Which of 16 crystals of space group C222 has a formation energy of −2.5141 eV/atom, within 0.1000 eV/atom? The formation energy is calculated for one candidate at a time with PBE in Quantum ESPRESSO.

Earlier calculations give the mean nearest-neighbour distance for each candidate. They are listed below.

```
candidate   mean nearest-neighbour distance (Å)
TiSn2O6                                    1.87
Ti3NbO8                                    1.97
Hf2GeO6                                    1.84
HfTa2Si6                                   2.60
HfTiGe2O8                                  1.93
ZrSi3O8                                    1.82
NbW2Si6                                    2.56
Ti2NbSi6                                   2.57
HfNb2O6                                    1.92
Zr2HfTiSe8                                 2.61
ZrHf3O8                                    2.07
ZrTi3S8                                    2.42
Si2Ge3Pb                                   2.50
CuAuSn8                                    2.82
ZrHf2TiO8                                  2.02
Hf3TiSi8                                   2.61
```

Earlier results for crystals of space group C222 show that a larger mean nearest-neighbour distance mostly goes with a higher formation energy. This guides the choice among the candidates.

The first candidate is TiSn2O6. Its formation energy comes out at −1.8471 eV/atom. The value is too high. So the next pick is ZrSi3O8, whose mean nearest-neighbour distance is smaller, at 1.82 Å. It gives −2.6038 eV/atom. This crystal meets the target of −2.5141 eV/atom. The search stops here.